The search covers 10 crystals of space group P-6m2 that contain oxygen and seeks a shear modulus of 35.76 GPa, within 0.50 GPa. The shear modulus of each candidate is calculated separately with MACE-MPA-0 in MACE 0.3.16.

Earlier calculations provide the mean nearest-neighbour distance for all candidates. These values are collected below.

```
candidate	mean nearest-neighbour distance (Å)
ScGaCu2O4	1.913
In2CdGeO6	2.015
KZn4BiO3	2.168
Na2CdSnO4	2.129
KZn4SbO3	2.152
ScTlCu2O4	1.937
Sc2AgAuO4	2.100
In2CO	2.275
KZn4AsO3	2.128
KZn4PO3	2.114
```

Within crystals of space group P-6m2 that contain oxygen, earlier results link a larger mean nearest-neighbour distance to a smaller value of shear modulus in most cases. The candidates are chosen accordingly.

The calculation for ScGaCu2O4, taken first, yields 45.63 GPa.

This result is too high, so the next candidate has a larger mean nearest-neighbour distance: Sc2AgAuO4, with 2.100 Å. It gives 35.76 GPa.

This crystal fulfils the condition, which concludes the search.